### A screen of crystals that contain silicon for a chosen band gap

Among 10 crystals that contain silicon, we look for one whose band gap comes to 3.790 eV, with a tolerance of 0.200 eV. We compute the band gap candidate by candidate, using HSE06 in VASP 6.6.1. The crystal structures come from an earlier relaxation with PBEsol. The table below lists the known mean atomic mass of each candidate.

\begin{tabular}{lr}
\hline
candidate & mean atomic mass (u) \\
\hline
NaSi2N3 (Cmc2\_1) & 20 \\
Ti2SiO6 (C222) & 24 \\
SiGe2PbO8 (P3m1) & 42 \\
Si4GeC5 (R3m) & 25 \\
SnSiO4 (I-4m2) & 35 \\
TiSi2SnO8 (P3) & 29 \\
SiPbP2 (P3m1) & 74 \\
TiSi5N8 (F-43m) & 21 \\
Si11Ge (P3m1) & 32 \\
SiGe2SnO8 (P3m1) & 35 \\
\hline
\end{tabular}

Among crystals that contain silicon, a higher mean atomic mass mostly goes with a smaller band gap, according to earlier results. This guides which candidate I pick next. The search opens with Ti2SiO6, which gives 5.265 eV. To bring the result down, we look for a crystal with a higher mean atomic mass. SnSiO4, at 35 u, gives 3.906 eV. The search stops here, after two runs, because this crystal meets the target closely enough.